The aim of this series of runs is to find the biaxial strain in the (0001) plane at which the volume per atom of CdS (P3m1) reaches 25.59 Å³, within 0.08 Å³. Each run is a PBEsol calculation in VASP. The settings available for runs are -3, -1.5, 0, +1.5 and +3 %, and each run uses exactly one of them.

The search begins at -1.5 %, where the result is 24.40 Å³. The value so far was too low, and since stretching a crystal usually gives it more volume, the search moved to +1.5 %, which gave 25.21 Å³.

A linear estimate from the last two runs places the target near +2.9 %, so the next run is made at the nearest available setting, +3 %. It yields 25.60 Å³. That result lies close enough to the target of 25.59 Å³, and no further runs were needed.